The aim is the biaxial strain in the (001) plane at which Li2AlGaO4 (C2/m) has a mean nearest-neighbour distance of 1.9767 Å, within 0.0008 Å. Runs with PBEsol in CP2K 2026.2 are used to find it. Runs are available only at 0, +1, +2 and +3 %.

Starting at 0 % gives a value of 1.9844 Å. With the extreme setting, the first result was too high. The search therefore continued on the one remaining side with +2 %, which gave 1.9790 Å.

By a straight line through the two latest values, the target lies at about +2.9 %. At +3 %, the nearest setting, the result is 1.9748 Å. The target of 1.9767 Å falls between the results of the neighbouring settings +2 % and +3 %. No setting lies between them, and neither result is within the tolerance. +3 % gives the closest value, 1.9748 Å. Linear interpolation estimates the crossing at about +2.5 %.